### Finding the pressure that gives WSnO5 (Pm) the wanted lattice parameter c

I want to know at which pressure the lattice parameter c of WSnO5 (Pm) comes to 6.607 Å, within 0.030 Å. To find out, I run PET-OMat-S calculations in UPET 0.3.1. For this question, I am limited to 0, 5, 10, 15 and 20 GPa.

The first run, at 10 GPa, gives 6.435 Å. My result is too low at this point. Since pressure usually shortens the lattice parameters, the next setting should be 0 GPa. It gives 6.854 Å. Fitting a straight line through the two latest runs, I estimate 5.9 GPa. At 5 GPa, the closest setting available, the value is 6.606 Å. That is close enough to the target of 6.607 Å, and I stop after three runs.